# Na2Se (antifluorite): solving for the biaxial strain in the (001) plane that yields a given volume per atom

The question here is at which biaxial strain in the (001) plane the volume per atom of Na2Se (antifluorite) reaches 26.4 Å³, within 0.1 Å³. We answer it with r2SCAN+D3(BJ) calculations in GPAW 26.7.0. The settings available for a run are 0, +1, +2 and +3 %, and nothing in between.

At 0 %, the first calculation comes out at 25.3 Å³. Running +2 % next gives 26.0 Å³. This setting was chosen because the value was too low and stretching a crystal usually gives it more volume. The last two results, joined by a straight line, point to about +3.1 %. Running at the nearest available setting, +3 %, gives 26.4 Å³. Since the value is within the tolerance, the workflow stops at this point.